Among 10 crystals of four elements, one with an effective hole mass of 0.42 mₑ (tolerance 0.05 mₑ) is wanted. Candidates are calculated singly with rSCAN in GPAW. Structure relaxation was done earlier, with PBE. Earlier calculations give the following values of minimum direct gap for the candidates.

```
candidate	minimum direct gap (eV)
Y2HfTiO7 (Cm)	4.8
AlGaBN3 (P3m1)	3.8
GaCuAsBr (I2_12_12_1)	0.5
Li3PSe2S2 (Fmm2)	2.1
AlGaCu2Se4 (I-4)	0.8
AlGaInN3 (P3m1)	1.1
Al2InBN4 (Pm)	2.4
Al2GaBN4 (Pm)	4.1
Al4GaAs2P3 (Imm2)	1.8
GaAuAsCl (I2_12_12_1)	0.9
```

Previous results for crystals of four elements show minimum direct gap and effective hole mass rising together in most cases, with a larger minimum direct gap usually paired with a larger effective hole mass. This guides the selection. The first candidate is Al2GaBN4, with an effective hole mass of 0.68 mₑ. Too high. The next candidate, AlGaBN3, has a smaller minimum direct gap of 3.8 eV and gives 0.65 mₑ. The last two results, on a straight line, reach the target at a minimum direct gap of about 1.5 eV. We take Al4GaAs2P3 (1.8 eV), the nearest remaining, and get 0.40 mₑ. With this result, the sought crystal is found and the search is complete.